**Search for the biaxial strain in the (0001) plane that gives AlGaSbAs (P3m1) the wanted density**

For AlGaSbAs (P3m1), the biaxial strain in the (0001) plane was sought at which the calculated density equals 4.684 g/cm³ within 0.010 g/cm³. All runs used PBE+D4 in VASP. Only the settings -2, -1, 0, +1 and +2 % were accessible in the calculations.

The search begins at 0 %, where the result is 4.757 g/cm³. Given that stretching a crystal usually lowers its density, and that the value so far is too high, the next setting is +2 %. It gives 4.610 g/cm³. A linear estimate from the last two points puts the target near +1.0 %, so the next run is at +1 %, the closest available setting. It yields 4.683 g/cm³. With this value inside the tolerance, the search is complete.